The task was to determine at which share of Te replaced by S Ge7SnTe3Se5 (Pm) has a band gap of 0.64 eV to within 0.02 eV. I answered it with rev-vdW-DF2 runs in Quantum ESPRESSO. Calculations can be carried out at 0, 33.3, 66.7 and 100 % and at no other setting.

At 0 %, the first result was 0.40 eV. I started at the end of the available range and got a value that was too low. That leaves only the settings on one side, and I continued with 33.3 %, which gave 0.53 eV. The linear estimate from the two latest runs is 61 %. Taking the nearest setting, 66.7 %, I obtained 0.64 eV. The result lies within the tolerance of the target, so no further runs are needed.